Here we search for the share of N replaced by P that gives BN (wurtzite) a density of 3.27 g/cm³, within 0.03 g/cm³. Each run is a calculation with LDA in GPAW 26.7.0. We can only run the calculations at the following settings: 0, 25, 50, 75 and 100 %. Values in between are not available.

The first run, at 100 %, gives 3.06 g/cm³. Here is what we know so far: the first run used the end of the range, and its value is too low. The remaining settings all lie on one side of it. Trying 75 % next, we get 3.15 g/cm³. With a straight line through the two latest results, we expect the target near 42 %. The nearest setting we have is 50 %, and there we get 3.28 g/cm³. This falls within the tolerance, so the search is finished.

For an overview, the following table collects all the runs in the order they were carried out.

```
share replaced (%),density (g/cm³)
100,3.06
75,3.15
50,3.28
```